# Screening crystals that contain germanium for a target minimum direct gap

One candidate at a time, the minimum direct gap of 8 crystals that contain germanium is calculated with PBEsol+D3 in SIESTA 5.4.2 until one comes to 1.8 eV within 0.1 eV. Each structure had first been relaxed with PBE. Listed below is the mean atomic mass of each candidate, known beforehand.

```
candidate       structure  mean atomic mass (u)
Zn4SiGeO8             I-4                  35.0
MgZnGeO4       I2_12_12_1                  32.3
Si3GeSn2N8             C2                  36.2
GeSnO4             I4_1/a                  42.6
Si3Ge3N8               R3                  29.6
Mg2GeSnN4              Pc                  37.0
K4Na4SiGe3As8          C2                  54.7
Si3Ge2O10              C2                  26.0
```

In crystals that contain germanium, as earlier results show, a smaller minimum direct gap mostly accompanies a higher mean atomic mass. The search uses this as a guide.

Candidate one is K4Na4SiGe3As8: 0.7 eV. That is too low. The next candidate has a lower mean atomic mass: GeSnO4 (42.6 u), which gives 0.7 eV. The last result is too low, so a crystal with a lower mean atomic mass comes next: Zn4SiGeO8, at 35.0 u. It gives 2.3 eV. Drawing a straight line through the last two points gives a mean atomic mass of roughly 37.4 u. Nearest among the rest is Mg2GeSnN4 (37.0 u), yielding 1.7 eV. Close enough to 1.8 eV, so this crystal is the one looked for.